Determination of the strain along [100] under uniaxial stress that gives TaNbRu6 (P4/mmm) a specified volume per atom

For TaNbRu6 (P4/mmm), the strain along [100] under uniaxial stress is sought at which the volume per atom equals 14.269 Å³ within a tolerance of 0.006 Å³. The volume per atom is calculated with PBEsol using VASP 6.6.1. Calculations are available only at -1.5, -0.75, 0, +0.75 and +1.5 %.

The search begins at 0 %, where the result is 14.295 Å³.

The value obtained so far is too high. Since stretching a crystal usually gives it more volume, the next setting is -0.75 %, which gives 14.269 Å³.

With this result inside the tolerance, the search is complete after two runs.